# Setting the band gap of Al3Ga2InN6 (P3m1) through the biaxial strain in the (0001) plane

The question is at which biaxial strain in the (0001) plane the band gap of Al3Ga2InN6 (P3m1) reaches 1.179 eV, within 0.008 eV. It is answered by calculations with LDA in GPAW. Structural relaxation preceded the calculations and was carried out with PBEsol. At settings other than -2.25, -1.5, -0.75 and 0 %, no runs could be done.

The calculation at 0 % serves as a starting point and gives 1.224 eV.
The value from the first run is too high, and that run used the extreme setting. Accordingly, the search continues on the one remaining side with -1.5 %, which gives 1.122 eV.
A straight line fitted through the two latest points meets the target near -0.66 %. The closest setting available, -0.75 %, yields 1.177 eV.
With this value the tolerance is met, and the search is complete.